There are 10 crystals that contain oxygen to choose from. The aim is a band gap of 1.5 eV, within 0.2 eV. Candidates are calculated one after the other with G0W0@PBE in VASP. The geometries come from an earlier relaxation with r2SCAN, a separate method.

We know the mean atomic mass of each candidate in advance. The table shows these values.

```json
[
  {"candidate": "AlGaCu2O4 (P-3m1)", "mean atomic mass (u)": 36.0},
  {"candidate": "Bi2O3 (P-3m1)", "mean atomic mass (u)": 93.2},
  {"candidate": "TaNbO5 (Pm)", "mean atomic mass (u)": 50.6},
  {"candidate": "NaNbO3 (Amm2)", "mean atomic mass (u)": 32.8},
  {"candidate": "NbO2F (P4/mmm)", "mean atomic mass (u)": 36.0},
  {"candidate": "SiO2 (rutile)", "mean atomic mass (u)": 20.0},
  {"candidate": "SnPbB2O6 (R-3)", "mean atomic mass (u)": 44.4},
  {"candidate": "CaHClO (P6_3mc)", "mean atomic mass (u)": 23.1},
  {"candidate": "ScTaO4 (P2_1)", "mean atomic mass (u)": 48.3},
  {"candidate": "Zr3GeO8 (Amm2)", "mean atomic mass (u)": 39.5}
]
```

Earlier results for crystals that contain oxygen show a pattern. Those with a higher mean atomic mass mostly have a smaller band gap. This guides our choice among them. The first candidate is Zr3GeO8. Its band gap comes out at 4.3 eV. The value is too high. We therefore choose a crystal with a higher mean atomic mass. That crystal is TaNbO5, with 50.6 u. It gives 3.0 eV. Since the result is too high, the next candidate has a higher mean atomic mass. It is Bi2O3, whose mean atomic mass is 93.2 u. The calculation gives 1.4 eV. This value is close enough to 1.5 eV. The search is complete after three runs.